Of 9 crystals that contain scandium, one is sought whose volume per atom comes to 18.1 Å³, within 0.4 Å³. Each candidate is calculated in turn with LDA in CP2K 2026.2.

The mean atomic mass of the candidates, known in advance, is listed below.

```
candidate          mean atomic mass (u)
Sc2GaIn2N5 (Imm2)                    46
Sc6TiTe2 (P-62m)                     64
Sc2GeS4 (I-4m2)                      42
ScIn2Cu3O6 (C2/m)                    47
Sc3ZnC (Pm-3m)                       42
ScGaGe2Te5 (R3m)                    100
ScGa2InO6 (P-3m1)                    40
ScAlIn4N6 (P3m1)                     51
Sc2Al2InN5 (R-3m)                    33
```

Earlier results for crystals that contain scandium show that those with a higher mean atomic mass mostly have a larger volume per atom. This guides the choice among the candidates.

1. Starting with Sc2Al2InN5, the result is 10.1 Å³.
2. The result is too low. A crystal with a higher mean atomic mass follows, Sc6TiTe2 at 64 u, and gives 21.6 Å³.
3. Drawing a straight line through the last two results gives a mean atomic mass of about 55 u. ScAlIn4N6, with 51 u, lies nearest and yields 14.2 Å³.

After three runs, no crystal has been found. The results and the guiding rule place the mean atomic mass of the wanted crystal between 51 u and 64 u. None of the remaining candidates has a mean atomic mass in this interval. The nearest value, 21.6 Å³, belongs to Sc6TiTe2.